I looked for the strain along [0001] under uniaxial stress that brings the uniaxial stress of Si9Ge (R3m) to 1.470 GPa, within 0.300 GPa, using Tersoff in LAMMPS 22 Jul 2025 and trying one setting after another. The settings open to us are -1.6, -0.8, +0.8 and +1.6 %, and no other values can be run.

The first setting was −0.8 %, with a result of −1.312 GPa.

Since the value was too low and more stretching needs more tensile stress, the sensible next step was +1.6 %. It gave 2.659 GPa.

A linear estimate from the last two runs gives roughly +0.88 %, and since +0.8 % is the nearest available setting, I ran that and obtained 1.351 GPa.

Since this lies within the tolerance, the search was complete after three runs.